**The mean nearest-neighbour distance of ZrPtGe2 (Pmn2_1) as a function of biaxial strain in the (010) plane**

Calculations with PET-MAD-S 1.6 in UPET were used to determine the biaxial strain in the (010) plane for which ZrPtGe2 (Pmn2_1) reaches a mean nearest-neighbour distance of 2.5802 Å, within 0.0020 Å. The available runs are restricted to 0, +1.2, +2.4 and +3.6 %, and intermediate settings were not computed.

Starting at 0 %, we obtain 2.5765 Å.

The value so far is too low, and since stretching a crystal usually moves its atoms apart, the next run moved to +1.2 %, which gave 2.5844 Å. No setting meets the tolerance. The target of 2.5802 Å lies between the results at the neighbouring settings 0 % and +1.2 %, but neither is close enough. The nearest is 0 %, with 2.5765 Å, and a straight line between the two results reaches the target at about +0.6 %.